## SiO2 (P3_221): adjusting biaxial strain in the (0001) plane to reach a prescribed minimum direct gap

Calculations with LDA, performed in VASP, are used to determine the biaxial strain in the (0001) plane at which the minimum direct gap of SiO2 (P3_221) equals 6.072 eV to within 0.006 eV. Calculations are available only at the following settings: -1.6, -0.8, 0, +0.8 and +1.6 %.

The search begins at 0 %, where the result is 6.050 eV.

The result lies below the target. To establish which way to proceed, the calculation is repeated at +0.8 %, with the result 6.010 eV.

A linear estimate from the last two runs places the target near -0.44 %. The closest setting available is -0.8 %, which yields 6.075 eV.

This is within the tolerance around the target, and no further runs are needed. The search required three runs in total.

The runs described above are listed below in the order in which they were carried out.

```
strain (%)  minimum direct gap (eV)
0                             6.050
0.8                           6.010
-0.8                          6.075
```